Calculations with PBEsol, run in the unnamed plane-wave code, are used here to find the pressure that brings the shortest interatomic distance of C (diamond) to 1.524 Å within 0.002 Å. Not every setting is open to calculation. Runs can be carried out at -2, -1, 0, 0.9, 2.1, 9, 15, 22.5 and 30 GPa only.

To begin with, a calculation at 22.5 GPa yields 1.515 Å.

The result so far is too low, and physics points the way: pressure usually brings the atoms closer together. Moving accordingly to 9 GPa gives 1.529 Å.

By a linear estimate from the last two runs, the target lies near 13.82 GPa. The run at 15 GPa, the nearest setting available, gives 1.523 Å.

That meets the target within the tolerance, so no further runs are needed.

All the runs mentioned so far appear in the table below, listed in the order in which they were made.

| pressure (GPa) | shortest distance (Å) |
|---|---|
| 22.5 | 1.515 |
| 9 | 1.529 |
| 15 | 1.523 |